Finding the share of Pt replaced by Au at which Pt (fcc) reaches a target mean nearest-neighbour distance

This search varies the share of Pt replaced by Au for Pt (fcc) until its mean nearest-neighbour distance comes within 0.0070 Å of 2.9057 Å. Each run uses PBE in the unnamed plane-wave code. Runs are possible only at 0, 37.5, 50, 75 and 100 %.

A run at 100 % opens the search with 2.9400 Å.

The first run uses the setting at one end of the range and gives a value that is too high. Only settings on one side remain, so 75 % comes next. It gives 2.9040 Å. The result is close enough to the target of 2.9057 Å. The search stops here.